### Picking a candidate from crystals of space group Pmmm by shear modulus

Among 14 crystals of space group Pmmm, we want one whose shear modulus is 118 GPa, within 6 GPa. The shear modulus is calculated for each candidate in turn, with r2SCAN in VASP 6.6.1. The volume per atom for each candidate is already known from earlier calculations:

| candidate | volume per atom (Å³) |
|---|---|
| AgPtW3Mo3 | 15.7 |
| HfSiGeSnO8 | 10.6 |
| Pb4Te2SeS | 31.7 |
| SiGe2SnO8 | 9.6 |
| VNi4Mo | 11.6 |
| Pb4TeSe2S | 29.9 |
| Pb4Te3Se | 33.6 |
| SiGeSn2O8 | 10.4 |
| Ta3AgPtW3 | 16.7 |
| VPdPt | 14.3 |
| Si3GeO8 | 8.2 |
| Zr2CN | 12.6 |
| NiCuO2 | 10.3 |
| AlNiCuIr | 12.3 |

The choice is guided by earlier results for crystals of space group Pmmm, where a larger volume per atom usually came with a lower shear modulus.

We start with VPdPt. Its shear modulus is 100 GPa.

That is too low, so we move to a crystal with a smaller volume per atom: VNi4Mo, at 11.6 Å³. It gives 94 GPa.

VNi4Mo moved us further from the target, contrary to the rule of thumb. So volume per atom alone does not decide it, and we continue. We fell short, so the next pick has a smaller volume per atom. That is SiGe2SnO8, with 9.6 Å³, giving 142 GPa.

A linear estimate from the last two points lands at about 10.6 Å³ for volume per atom. The closest remaining candidate is HfSiGeSnO8 (10.6 Å³), which gives 118 GPa.

That matches the target of 118 GPa, and the search ends with this crystal.